Matching a wanted change in volume per atom within point defects in crystals that contain arsenic

The target is a change in volume per atom of -0.38 %, within 0.06 %, and the candidates are 9 point defects in crystals that contain arsenic. Calculations with r2SCAN in VASP are run for one candidate after another.

The table below lists the distance to the site's neighbours of each candidate, taken from earlier calculations.

\begin{tabular}{lrrr}
\hline
candidate & crystal structure & defect & mean distance to neighbours (Å) \\
\hline
AlGa3SbAs3 & Pmm2 & Si-doped, cell of 32 atoms & 2.41 \\
AlIn5As2P4 & P3m1 & Si-doped, cell of 48 atoms & 2.56 \\
SrAgAs & P6\_3/mmc & Mg-doped, cell of 24 atoms & 2.58 \\
Ta2Nb2AsP3 & Cm & 16.7\% Hf & 2.59 \\
Ga3InAs4 & P3m1 & Sb-doped, cell of 48 atoms & 2.62 \\
AlIn3As2P2 & Pmm2 & 8.33\% Hg & 2.59 \\
Al3AsP2 & P3m1 & Se-doped, cell of 24 atoms & 2.52 \\
SrCo2As2 & I4/mmm & 25\% Si & 2.24 \\
Sr4As2O & I4/mmm & Te-doped, cell of 35 atoms & 3.49 \\
\hline
\end{tabular}

The choice of candidates is guided by earlier results for point defects in crystals that contain arsenic: there, a larger distance to the site's neighbours mostly comes with a larger change in volume per atom.

The first candidate is AlIn3As2P2 with 8.33% Hg, with a calculated change in volume per atom of -0.14 %. The last result exceeds the target, so Se-doped Al3AsP2 is calculated next, with a smaller distance to the site's neighbours of 2.52 Å. It gives -0.46 %. The last result falls short of the target, so Si-doped AlIn5As2P4 is calculated next, with a larger distance to the site's neighbours of 2.56 Å. It gives -0.19 %. The search ends here without a match. Judging by the results so far and the rule that guided the search, the wanted crystal should have a distance to the site's neighbours between 2.52 Å and 2.56 Å, yet none of the untried candidates falls in that range. The closest result came from Se-doped Al3AsP2, at -0.46 %.